**Selecting a crystal from crystals of three elements by its volume per atom**

This part of the report searches 12 crystals of three elements for one with a volume per atom of 16.4 Å³, within 1.0 Å³, and the volume per atom of each candidate is calculated in turn with PBE+SOC in the unnamed code. For each candidate, the mean atomic mass is already known, as shown in the table below.

```
candidate	structure	mean atomic mass (u)
CuCrO2	R3m	36.88
Ba2TeS	R-3m	108.58
CsSnBr3	cubic perovskite	98.27
BaTiO3	P4mm	46.64
CuCrO2	R-3m	36.88
BaZrO3	cubic perovskite	55.31
PdIrSi4	P4/mmm	68.50
SrTiO3	cubic perovskite	36.70
Cd3HgO4	Pm-3m	75.23
KTaO3	cubic perovskite	53.61
BaZrO3	Pmm2	55.31
Re2SnO4	I4/mmm	79.30
```

Previous results for crystals of three elements reveal a tendency for a higher mean atomic mass to accompany a larger volume per atom, and the candidates were chosen with this in mind. The first candidate is BaZrO3 (cubic perovskite), whose volume per atom comes out as 15.1 Å³. Because the last result is too low, PdIrSi4 was taken next, as its mean atomic mass of 68.50 u is higher, and the calculation gives 15.9 Å³. This meets the target of 16.4 Å³ within the tolerance, so the search ends with this crystal after two runs.